Among 9 crystals that contain yttrium, one with an effective electron mass of 0.509 mₑ, within 0.010 mₑ, was sought. Each candidate was calculated in turn with TPSS in VASP. These calculations used structures relaxed previously with r2SCAN. Values of the band gap from earlier calculations are given below for all candidates.

```
candidate         band gap (eV)
KYZr2O6 (P4/mmm)            2.9
YScAl4N6 (Cm)               2.5
Y2O3 (P-42_1c)              3.8
YAl4InN6 (Cm)               2.3
YSc2InN4 (Cmmm)             0.8
YGaO3 (P6_3/mmc)            2.8
KYSn2O6 (P4/mmm)            1.8
YScIn2N4 (I-4m2)            1.2
LaYMgO4 (I4mm)              2.8
```

For crystals that contain yttrium, a larger band gap had mostly gone with a larger effective electron mass in earlier results, and this was used to decide which candidate to try.

The calculation for YAl4InN6, taken first, gave 0.279 mₑ. Since the value fell short of the target, Y2O3, with its larger band gap of 3.8 eV, was taken next, giving 0.507 mₑ. The crystal sought had been found, after two runs.